**Search among crystals that contain phosphorus for a target minimum optical phonon frequency**

Which of 9 crystals that contain phosphorus has a minimum optical phonon frequency of 115.00 cm⁻¹, within 3.00 cm⁻¹? Minimum optical phonon frequency is calculated for one candidate at a time with PET-OMat-S in UPET 0.3.1.

Table: bulk modulus per candidate, from earlier calculations.

```
candidate   structure  bulk modulus (GPa)
Co2PCl          P-4m2                76.7
AlGa2PN2        I-4m2               127.8
AlSb5P6            Pm                29.0
BaPI               Cc                26.0
Mn3WAs2P2          Pm               125.0
Al6As4PN         Pmm2                76.8
In5Sb2AsP2         Cm                45.7
NiAgP            Pnma               125.5
BaEuNi4P4        C2/m                71.8
```

The choice of the next candidate follows a trend seen in earlier results for crystals that contain phosphorus: a higher bulk modulus mostly comes with a higher minimum optical phonon frequency.

1. Candidate 1: In5Sb2AsP2, result 39.37 cm⁻¹.
2. Since the value is below the target, AlGa2PN2 is chosen for its higher bulk modulus (127.8 GPa). Result: 115.20 cm⁻¹.

The result matches 115.00 cm⁻¹, so this crystal is the one sought. The search ends after two runs.